### Selection of a crystal by density of states near the Fermi level from films that contain tantalum

A density of states near the Fermi level of 0.872 states/eV per atom, to within 0.030 states/eV per atom, is the aim of a search among 12 films that contain tantalum. Candidates are calculated one at a time with PBE in GPAW 26.7.0. The candidates are listed below together with their mean nearest-neighbour distance, taken from earlier calculations.

| candidate | crystal structure | film | mean nearest-neighbour distance (Å) |
|---|---|---|---|
| TaNbC2(110) | P4/mmm | 4.5 Å | 2.1458 |
| TiTaSi2(100) | – | 7 Å, Ta at the surface | 2.6438 |
| Ta2WMoSi8(010) | Cmm2 | 8.0 Å | 2.5494 |
| TaNbC(11-20) | P3m1 | 7.8 Å | 2.1267 |
| TaB(001) | rock salt | 13.8 Å | 2.2614 |
| TiTaGe2(010) | Amm2 | 9.1 Å | 2.6629 |
| Ta4Au(111) | – | 10 Å, Au at the surface | 2.7462 |
| Ta2NbTe6(010) | Cm | 3.6 Å | 2.6855 |
| TiTaNbGe6(001) | – | 14 Å, Ti at the surface | 2.6342 |
| Ta2CoMo(110) | Heusler | 4.5 Å | 2.5249 |
| Ta5Nb5Si3Ge2(11-20) | – | 8 Å, Ge at the surface | 2.5141 |
| TaC(110) | rock salt | 9.5 Å | 2.1729 |

Earlier results for films that contain tantalum show that a larger mean nearest-neighbour distance mostly goes with a higher density of states near the Fermi level. This is used to guide the choice.

The first candidate is TaNbC(11-20), for which a density of states near the Fermi level of 0.637 states/eV per atom is obtained. The result falls short of the target, and a candidate with a larger mean nearest-neighbour distance is therefore chosen, namely TaB(001) (2.2614 Å). It yields 0.175 states/eV per atom. For TaB(001), the value departs from the target against expectation. Evidently more than the mean nearest-neighbour distance matters, and further candidates are calculated. As the value is too low, Ta4Au(111) is calculated next, its mean nearest-neighbour distance being larger at 2.7462 Å. The result is 1.173 states/eV per atom. From a linear estimate through the last two results, the target corresponds to a mean nearest-neighbour distance of about 2.6000 Å. The closest remaining candidate is TiTaNbGe6(001), with 2.6342 Å, which yields 0.679 states/eV per atom. Linear estimation from the last two results gives a mean nearest-neighbour distance of about 2.6780 Å. The nearest remaining candidate, Ta2NbTe6(010) (2.6855 Å), is calculated and gives 0.855 states/eV per atom. The target value of 0.872 states/eV per atom is reached with this crystal, after five runs in total.